A volume per atom of 25.9 Å³, within 1.0 Å³, was sought among 13 crystals that contain iodine by calculating one candidate at a time with PBE in CP2K 2026.2. For all candidates, the mean atomic mass is known in advance, as listed below.

| candidate | structure | mean atomic mass (u) |
|---|---|---|
| Cs4I3Br | Im-3m | 124 |
| K2PtI6 | Fm-3m | 115 |
| TlI | rock salt | 166 |
| CsCu2I3 | Cmcm | 107 |
| Cs2SnPbI6 | P4/m | 135 |
| Cs2AlCuI6 | Fm-3m | 112 |
| La3C2I | P-3m1 | 95 |
| Li2ScInI6 | Fm-3m | 94 |
| YTi2S4I | P4/mmm | 55 |
| NaI | rock salt | 75 |
| Cs2Ge2I3Br3 | Pmmm | 103 |
| CsSrI3 | P1 | 120 |
| Cs2IBr | R-3m | 118 |

Earlier results for crystals that contain iodine show that those with a higher mean atomic mass mostly have a larger volume per atom. This relation was used to guide the choice of candidates.

The calculation for Cs2SnPbI6, taken first, gave 50.3 Å³. The target having been exceeded, NaI was chosen for its lower mean atomic mass of 75 u. Its calculation gave 34.9 Å³. A crystal with a lower mean atomic mass was needed after this high value, and YTi2S4I, at 55 u, was calculated, giving 25.6 Å³. This crystal was therefore identified as the one sought, after three runs.